**Phonon-limited electron mobility at 300 K normal to the strained plane of ZrPtGe (half-Heusler) as a function of biaxial strain in the (111) plane**

We search for the biaxial strain in the (111) plane that brings the phonon-limited electron mobility at 300 K normal to the strained plane of ZrPtGe (half-Heusler) to 56.0 cm²/(V s) within 1.0 cm²/(V s), using PBEsol in Quantum ESPRESSO 7.5. For the mobility, the bands were fitted to HSE06 in VASP, and the electron–phonon couplings come from a GGA in Quantum ESPRESSO. The setup permits calculations at -1, 0, +1 and +2 % and at no other settings.

We start at 0 % and obtain 66.1 cm²/(V s). That lies above the target. One run cannot show which way to move, so the next run goes to -1 % and gives 70.1 cm²/(V s). The straight line through the two latest runs hits the target at about +2.5 %. We take +2 %, the nearest setting, and obtain 50.4 cm²/(V s). A straight line through the last two runs reaches the target at about +1.1 %. The nearest available setting is +1 %, which gives 56.6 cm²/(V s). This is close enough to 56.0 cm²/(V s) to meet the tolerance, so no further runs follow.